The density of Si4Ge3Sn4C5 (Pm) should come to 6.1 g/cm³, within 0.1 g/cm³. The question is which share of Sn replaced by Pb achieves this. Runs with MACE-MPA-0 in MACE are used to find out. The search is limited to 0, 25, 50, 75 and 100 %. Runs cannot be made at any other setting.

First run: at 75 %, the value is 6.5 g/cm³. That is too high. The direction is not yet known. A second run goes at 50 %. It gives 6.1 g/cm³. This is within the tolerance. The search ends.